# Target minimum direct gap: candidates from crystals of three elements

This search goes through 9 crystals of three elements one at a time, calculating the minimum direct gap with HSE06@PBE in GPAW 26.7.0, until one reaches 1.32 eV within 0.20 eV. These runs used structures relaxed previously with PBEsol. Below, for each candidate, is its mean atomic mass, which is known beforehand.

\begin{tabular}{lr}
\hline
candidate & mean atomic mass (u) \\
\hline
Al5AsP4 (Imm2) & 33.4 \\
MgSiN2 (Pna2\_1) & 20.1 \\
KSrH3 (cubic perovskite) & 25.9 \\
Na5AgTe3 (P-62m) & 67.3 \\
Al3Ga2As5 (C2) & 59.5 \\
Al3Ga4As7 (P1) & 63.2 \\
YInN2 (C2/m) & 57.9 \\
K5Br2Cl3 (Immm) & 46.2 \\
SiGe3O8 (R-3) & 31.2 \\
\hline
\end{tabular}

As a guide: in earlier results for crystals of three elements, a higher mean atomic mass usually came with a smaller minimum direct gap.

First up is Al5AsP4, which gives 2.12 eV. As the result is above the target, the next candidate should have a higher mean atomic mass. K5Br2Cl3, at 46.2 u, comes out at 5.82 eV. With K5Br2Cl3 the value moved away from the target rather than towards it, which shows that mean atomic mass is not the whole story. The search continues. As the result is above the target, the next candidate should have a higher mean atomic mass. Na5AgTe3, at 67.3 u, comes out at 1.38 eV. This is the crystal we were looking for, so the search stops here.